The task is to find the biaxial strain in the (0001) plane at which W2TeSe3 (P3m1) has a mean nearest-neighbour distance of 2.577 Å, to within 0.001 Å. The calculations use PET-OMat-S+D3(BJ) in UPET 0.3.1. For this question, results exist at -1, 0, +1 and +2 % only.

The search starts at -1 %, and the value there is 2.565 Å. Because stretching a crystal usually moves its atoms apart, a result that is too low tells us which side to search on. The next run uses +1 % and gives 2.577 Å. That result is close enough to the target of 2.577 Å, and no further runs are needed.